At which strain along [100] under uniaxial stress does the band gap of Ba2TiSnO6 (P4/mmm) reach 1.55 eV? A deviation of 0.01 eV is allowed. The runs use PBE in ABINIT. The settings at which a calculation may be performed are restricted to 0, +1, +2 and +3 %.

The search begins at 0 %. There the value is 1.66 eV.
The first value was too high. It came from a setting at the end of the range. Every other setting lies on the same side. We try +1 % and get 1.63 eV.
A linear estimate from the last two runs points to about +3.7 %. The run at +3 % is the nearest possible. Its value is 1.54 eV.
The target is met within the tolerance. That ends the search after three runs.